Search over strain along [110] under uniaxial stress for a prescribed band gap in SiCO4 (I4_1md)

Calculations with PBEsol in VASP were used to find the strain along [110] under uniaxial stress that brings the band gap of SiCO4 (I4_1md) to 4.798 eV within 0.008 eV. The computed settings are restricted to -2.4, -1.2, 0, +1.2 and +2.4 %.

The first run, at 0 %, gives 4.891 eV. This is above the target. A single run does not show which direction to take, so a second run was made at -1.2 %, giving 4.923 eV. Drawing a straight line through the last two points places the target at about +3.5 %. The run at +2.4 %, the nearest available setting, gives 4.796 eV. This value lies within the tolerance of the target, and the search stops here.

The following table lists all runs in chronological order.

| strain (%) | band gap (eV) |
|---|---|
| 0 | 4.891 |
| -1.2 | 4.923 |
| 2.4 | 4.796 |